Finding the right strain along [0001] under uniaxial stress for the uniaxial stress of CrW3MoN5 (P3m1)

Our aim was to tune the strain along [0001] under uniaxial stress until the uniaxial stress of CrW3MoN5 (P3m1) came within 0.7 GPa of 6.9 GPa. All runs were done in VASP 6.6.1 with PBEsol. Only the settings -1, -0.5, +0.5 and +1 % were possible for the runs.

The first run, at -1 %, gives -6.4 GPa. Our current value is too low. From physics we expect that more stretching needs more tensile stress. Following that, we chose +0.5 %, and it gave 3.4 GPa. Drawing a straight line through the last two results puts the target near +1.04 %, so we ran the closest available setting, +1 %, and got 6.8 GPa. That lies within the tolerance of the target, so no more runs are needed.